The aim was to find the biaxial strain in the (001) plane for which the volume per atom of MgS (rock salt) equals 18.20 Å³ within 0.08 Å³. All runs used PBE in Quantum ESPRESSO 7.5. Calculations are available only at the following settings: -3, -1.5, 0, +1.5 and +3 %.

The search started at 0 % with a result of 17.86 Å³.

Because stretching a crystal usually gives it more volume, a value that is too low indicates on which side the target lies. The next run was therefore made at +1.5 % and yielded 18.24 Å³. The result is within the tolerance, so no further runs were required.